The aim here is to find the share of Si replaced by B at which the lattice parameter a of Si7GeSn2 (Cm) reaches 20.7672 Å within 0.0300 Å, using PET-OMAD-S calculations in UPET. Runs are available at 0, 3.57, 7.14 and 14.29 % and at no other settings, which means the setting in question can only be one of these.

The first run, at 3.57 %, gives 20.5765 Å. As the result is too low and the direction of change is not yet known, the next run is placed at 0 %, which yields 20.7477 Å. This lies within the tolerance, so the search ends here after two runs.